## Biaxial strain in the (0001) plane required for a target minimum direct gap in ZnCdSeS (P3m1)

The question here is at which biaxial strain in the (0001) plane the minimum direct gap of ZnCdSeS (P3m1) reaches 2.48 eV, within 0.01 eV. Calculations with PBE0 in VASP are used to answer it. The calculations were performed on crystal structures previously relaxed with LDA. Calculations can be run only at the following settings: -2.25, -1.5, -0.75 and 0 %.

At -2.25 %, the first calculation gives 2.40 eV. The starting setting sat at the edge of what is available, and the value it produced is too low. That leaves only settings on one side. Running -1.5 % next gives 2.44 eV.

A straight line through the last two runs reaches the target at about -0.75 %. The nearest available setting is -0.75 %, which gives 2.48 eV. The value falls within the tolerance of the target, which completes the search in three runs.